A crystal with a work function of 3.430 eV, within a tolerance of 0.020 eV, is sought among 11 films with (100) faces. Calculations are performed one crystal at a time, with PBE in GPAW 26.7.0.

The mean nearest-neighbour distance of each candidate is known from earlier calculations and is listed below.

```json
[
  {"candidate": "TiPtSi2(100)", "crystal structure": "Pmn2_1", "film": "8.1 Å", "mean nearest-neighbour distance (Å)": 2.52},
  {"candidate": "Cu2Sb(100)", "crystal structure": "P4/nmm", "film": "8.1 Å", "mean nearest-neighbour distance (Å)": 2.56},
  {"candidate": "Li3In(100)", "crystal structure": "I4/mmm", "film": "8.4 Å", "mean nearest-neighbour distance (Å)": 2.87},
  {"candidate": "GaSb(100)", "crystal structure": "I-4m2", "film": "13.9 Å", "mean nearest-neighbour distance (Å)": 2.84},
  {"candidate": "CoPtSiGe(100)", "crystal structure": "P2_1", "film": "4.8 Å", "mean nearest-neighbour distance (Å)": 2.39},
  {"candidate": "MgCu2SnSe4(100)", "crystal structure": "C2/m", "film": "19.0 Å", "mean nearest-neighbour distance (Å)": 2.56},
  {"candidate": "WP2(100)", "crystal structure": "C2/m", "film": "3.7 Å", "mean nearest-neighbour distance (Å)": 2.44},
  {"candidate": "CeAsS(100)", "crystal structure": "P4/nmm", "film": "3.9 Å", "mean nearest-neighbour distance (Å)": 2.65},
  {"candidate": "Al5Co2(100)", "crystal structure": "C2/m", "film": "12.6 Å", "mean nearest-neighbour distance (Å)": 2.54},
  {"candidate": "TiPt(100)", "crystal structure": "Pmma", "film": "11.6 Å", "mean nearest-neighbour distance (Å)": 2.70},
  {"candidate": "Ga2SiSn(100)", "crystal structure": "–", "film": "11 Å, Si at the surface", "mean nearest-neighbour distance (Å)": 2.72}
]
```

Earlier results for films with (100) faces show that those with a larger mean nearest-neighbour distance mostly have a smaller work function. This is used to guide the choice of candidates.

Al5Co2(100) was calculated first and yielded 4.306 eV.

To bring the value down, the search moved to a larger mean nearest-neighbour distance: GaSb(100), with 2.84 Å, gave 4.199 eV.

Since the value was above the target, Li3In(100) was tried next, with a larger mean nearest-neighbour distance of 2.87 Å. The result was 3.421 eV.

The result lies within the tolerance, and the crystal is taken as the one that was looked for.